Among 8 crystals that contain molybdenum, the aim is an electronic permittivity of 4.023 within 0.090. Candidates are calculated one after another with PBE in VASP. Known values of minimum direct gap, from earlier calculations, are collected in the table below for all candidates.

```
candidate  structure  minimum direct gap (eV)
Ba2CaMoO6      Fm-3m                      2.2
MgMoPb2O6       I4/m                      2.0
Li2HfMoO6         R3                      2.6
CdMoSnO6        P312                      2.1
NaAlMo2O8         P2                      2.4
CaMoO4        I4_1/a                      3.4
BaHfMoO6       F-43m                      1.4
Li6MoO6          R-3                      2.5
```

Earlier results for crystals that contain molybdenum show that those with a larger minimum direct gap mostly have a lower electronic permittivity. This guides the choice of candidates.

1. First comes NaAlMo2O8, whose electronic permittivity comes out as 5.050.
2. This is too high, so a crystal with a larger minimum direct gap comes next: Li6MoO6, whose minimum direct gap is 2.5 eV. It gives 4.062.

With this crystal found, the search is complete after two runs.